The question is which of 10 crystals that contain gallium reaches a formation energy of -0.68 eV/atom within 0.05 eV/atom. Each candidate gets its own PBEsol calculation in Quantum ESPRESSO.

Below is the volume per atom of each candidate, taken from earlier calculations.

```
candidate       structure  volume per atom (Å³)
ScGaN2             P4/nmm                 10.37
Sc3Al3Ga2Ru         P-62m                 17.25
AlGaAg2S4             I-4                 20.81
YGaN2              Pmc2_1                 14.22
Al3GaSbAs3            R3m                 24.32
Al2GaInSb2As2        Fmm2                 26.97
TiGaO3                R3c                 10.20
YSc2GaN4             R-3m                 11.47
GaInAsP        I2_12_12_1                 23.91
AlGaAu6F12           R-3m                 13.94
```

I rely on a trend seen in earlier results for crystals that contain gallium: those with a larger volume per atom mostly have a higher formation energy.

1. The first candidate is YSc2GaN4, and its formation energy comes out as -1.49 eV/atom.
2. The result is too low. Next is Sc3Al3Ga2Ru, whose volume per atom is larger at 17.25 Å³, and it gives -0.68 eV/atom.

This is the crystal I was looking for.